The question is which of the 11 films with (100) faces reaches an ionisation energy of 4.6 eV within 0.1 eV. Each candidate gets its own calculation with PBEsol in VASP 6.6.1.

Earlier calculations give the band gap for each candidate. They are listed below.

\begin{tabular}{lrrr}
\hline
candidate & crystal structure & film & band gap (eV) \\
\hline
Ga5As2P3(100) & C2 & 13.1 Å & 0.92 \\
Al2GaAs3(100) & I-4m2 & 6.0 Å & 0.21 \\
Al2Ga3Sb4As(100) & Imm2 & 8.6 Å & 0.47 \\
Mg4ZnO5(100) & – & 13 Å, Mg at the surface & 0.19 \\
BaIF(100) & P4/nmm & 6.9 Å & 3.26 \\
TiO2(100) & rutile & 4.6 Å & 3.27 \\
Sn2SeS(100) & Pmn2\_1 & 6.2 Å & 0.64 \\
Sc3AlIn2N6(100) & C2/m & 9.5 Å & 0.46 \\
Al2Ga2InAs5(100) & I-4m2 & 8.1 Å & 0.87 \\
YCrO3(100) & Pnma & 8.3 Å & 0.35 \\
TiCdCu2S4(100) & I-42m & 10.9 Å & 0.76 \\
\hline
\end{tabular}

The candidates are films with (100) faces. In earlier results for such crystals, a larger band gap mostly went with a higher ionisation energy. This rule guides the search.

1. The first calculation, for YCrO3(100), gives 3.9 eV.
2. This is below the target. A candidate with a larger band gap is needed, and Ga5As2P3(100) (0.92 eV) is chosen. It gives 4.9 eV.
3. A straight line through the last two results reaches the target at a band gap near 0.75 eV. The closest candidate still left is TiCdCu2S4(100) (0.76 eV), which gives 6.3 eV.
4. This is a step away from the target, contrary to the rule of thumb. The band gap of TiCdCu2S4(100) did not predict it well. The search continues. Since the value is too high, we try Sc3AlIn2N6(100), whose band gap is smaller at 0.46 eV. The result is 4.1 eV.
5. A linear estimate from the last two results gives a band gap of about 0.53 eV. The nearest remaining candidate is Al2Ga3Sb4As(100), with 0.47 eV. Its result is 4.7 eV.

This crystal is the one sought. No further candidates need checking.